## Which of the crystals of two elements has the target density?

This search covers 12 crystals of two elements. The goal is a density of 16.198 g/cm³ within 0.600 g/cm³, and we calculate candidates one at a time using PET-OMAD-S in UPET. The mean atomic mass of each candidate is known beforehand and is shown below.

| candidate | structure | mean atomic mass (u) |
|---|---|---|
| Si5C | C2/m | 25.4 |
| Mg5Cd | C2/m | 39.0 |
| SiGe2 | I4_1/amd | 57.8 |
| LiO | P4_2/mmc | 11.5 |
| W3Si | Pm-3n | 144.9 |
| CuIr | R-3m | 127.9 |
| TiO2 | Pbca | 26.6 |
| Nb3Al8 | C2/m | 45.0 |
| Si3C2 | Cm | 21.7 |
| YIr2 | cubic Laves | 157.8 |
| TiAl3 | P4/mmm | 32.2 |
| BiF3 | Pnma | 66.5 |

Among crystals of two elements, a higher mean atomic mass has mostly gone with a higher density in earlier results. We use that to guide the choice.

1. To start, we calculate LiO and get 1.800 g/cm³.
2. Too low a value calls for a higher mean atomic mass. The candidate W3Si, with 144.9 u, is calculated next and gives 16.342 g/cm³.

That fits the target of 16.198 g/cm³, so this crystal is the answer.